Picking a crystal from the crystals that contain thallium by its effective electron mass

Question for this entry: which of the 13 crystals that contain thallium reaches an effective electron mass of 0.995 mₑ (within 0.030 mₑ)? Each candidate gets its own r2SCAN calculation in VASP 6.6.1. All geometries come from an earlier relaxation with PBE.

Earlier calculations give the following band gaps for the candidates:

```
candidate,structure,band gap (eV)
NbTl3Se4,I-43m,2.367
Tl3Se2SN,Cm,0.455
InTlSe2,I4/mcm,1.109
AlTlH4,C2/c,1.522
GaTlSe2,I4/mcm,0.914
YTlSeS,R3m,1.676
GaInTl2Se4,I-42m,1.037
LuTlSeS,R3m,1.423
AlTlH4,P4/mmm,0.411
Tl3S3N,R3m,0.413
LaTlSeS,R3m,2.242
TaNbTl6Se8,P-43m,2.402
Tl3SeS2N,Cm,0.432
```

Among crystals that contain thallium, a larger band gap has mostly gone with a larger effective electron mass in earlier results, so I let that guide the choice. The first candidate is GaTlSe2, and its effective electron mass comes out as 0.368 mₑ. To bring the value up I chose LaTlSeS, whose band gap of 2.242 eV is larger. Its result is 1.013 mₑ. Good enough: this crystal meets the target, and it took two runs.